**Selection among crystals that contain tungsten by shear modulus**

To identify which of 11 crystals that contain tungsten has a shear modulus of 84 GPa within 4 GPa, we compute the shear modulus of individual candidates sequentially with PET-OMAD-S in UPET 0.3.1. The following table gives the formation energy of the candidates, taken from previous calculations.

| candidate | structure | formation energy (eV/atom) |
|---|---|---|
| Pt3W2Ge | Cm | -0.135 |
| WMo | P4/nmm | -0.004 |
| NbW2Mo2Si10 | Fmmm | -0.530 |
| NbW3Si4 | Pmm2 | -0.216 |
| VW3Si4 | Pmm2 | -0.188 |
| TaWSi2Ge2 | C2/m | -0.276 |
| AlW | Cmmm | 0.032 |
| TaW4Si9Ge | I4mm | -0.410 |
| WMo3N4 | P-3m1 | -0.536 |
| Ru6WMo | P-6m2 | -0.075 |
| WPb2 | P6_222 | 1.044 |

Within crystals that contain tungsten, a higher formation energy has mostly been found together with a lower shear modulus in previous results, and this observation informs which candidate is examined next.

1. The initial candidate, WMo, returns a shear modulus of 107 GPa.
2. This result is too high, so a crystal with a higher formation energy is chosen next: AlW, with a formation energy of 0.032 eV/atom. It gives 85 GPa.

This crystal is therefore the one sought, and the search ends after two runs.